Using r2SCAN in VASP, we calculate the minimum direct gap of 10 crystals that contain scandium in sequence until one reaches 4.6 eV within 0.1 eV.

The table lists the mean nearest-neighbour distance for every candidate, taken from previous calculations.

| candidate | structure | mean nearest-neighbour distance (Å) |
|---|---|---|
| YScInN3 | Cm | 2.291 |
| Sc4GaN5 | R3m | 2.061 |
| ScGe3H3O6 | R3m | 1.405 |
| Sc3AlIn3N7 | Cm | 2.202 |
| BaSc2B2O7 | R32 | 1.622 |
| Sc4InN5 | I4/m | 2.215 |
| YSc2GaN4 | Cmmm | 2.231 |
| Sc3AlN4 | P2_1/m | 2.170 |
| ScGe2SbTe5 | Cm | 2.798 |
| YScO3 | Imma | 2.114 |

The choice of the next candidate follows a trend seen in earlier results for crystals that contain scandium: a larger mean nearest-neighbour distance mostly accompanies a smaller minimum direct gap.

We start with Sc4InN5, which gives 1.8 eV.

This is too low, so a crystal with a smaller mean nearest-neighbour distance follows: BaSc2B2O7, with 1.622 Å. It gives 4.6 eV.

This crystal meets the target of 4.6 eV within the tolerance, so the search stops here.